Search of crystals of three elements for a crystal of given elastic constant C11

Question: which of 14 crystals of three elements reaches an elastic constant C11 of 191.81 GPa, within 10.00 GPa? I compute candidates one by one using PBEsol in the unnamed code.

Known mean nearest-neighbour distances from earlier calculations, one per candidate:

| candidate | structure | mean nearest-neighbour distance (Å) |
|---|---|---|
| TiVGe2 | P4/mmm | 2.516 |
| Pb2TeSe | R-3m | 3.101 |
| Cd5HgTe6 | P3m1 | 2.811 |
| LiAsSe2 | R-3m | 2.697 |
| Mo2AsN | P-6m2 | 2.280 |
| Ga2InAs3 | I-4m2 | 2.490 |
| Ti2InB | P6_3/mmc | 2.397 |
| PtTeS | F-43m | 2.485 |
| HfTaAl4 | F-43m | 2.723 |
| Pb2SeS | R-3m | 2.982 |
| Ti3GaC2 | P6_3/mmc | 2.206 |
| MnGaNi2 | Heusler | 2.473 |
| InCuAu2 | P4/mmm | 2.836 |
| Nb4CN3 | P4/mmm | 2.191 |

Among crystals of three elements, a larger mean nearest-neighbour distance has mostly gone with a lower elastic constant C11 in earlier results. This guides which candidate I try next.

The first candidate is Ti3GaC2, and its elastic constant C11 comes out as 380.25 GPa. That is too high, so I turn to a crystal with a larger mean nearest-neighbour distance: TiVGe2, at 2.516 Å. It gives 170.23 GPa. Fitting a straight line to the last two results gives a mean nearest-neighbour distance of about 2.484 Å. The nearest candidate left is PtTeS, at 2.485 Å, which gives 66.33 GPa. The result of PtTeS moved away from the target, against the rule of thumb, so the mean nearest-neighbour distance is not all that counts. Since the value falls short, I move to a smaller mean nearest-neighbour distance and choose Mo2AsN (2.280 Å). The result is 405.07 GPa. A linear estimate places the target at about 2.409 Å in mean nearest-neighbour distance. Among the remaining crystals, Ti2InB (2.397 Å) is nearest. Its result is 216.48 GPa. A straight line through the last two results puts the target at a mean nearest-neighbour distance of about 2.412 Å. Of those left, MnGaNi2 comes nearest (2.473 Å), and it gives 189.31 GPa. It matches the target of 191.81 GPa, and I stop after six runs.